The question is: what strain along [0001] under uniaxial stress brings the transverse strain of Ti4NbN5 (R-3m) to -0.210 %, to within 0.050 %? The calculations use PBEsol in the unnamed code. For this question, the set of allowed settings is fixed: -1.6, -0.8, +0.8 and +1.6 %.

Run 1 is at -0.8 % and gives 0.257 %.

The next run uses +0.8 % and gives -0.237 %. This choice follows from two facts: the value so far is too high, and a crystal that is stretched in one direction usually shrinks across it. This is within the tolerance, so the search ends.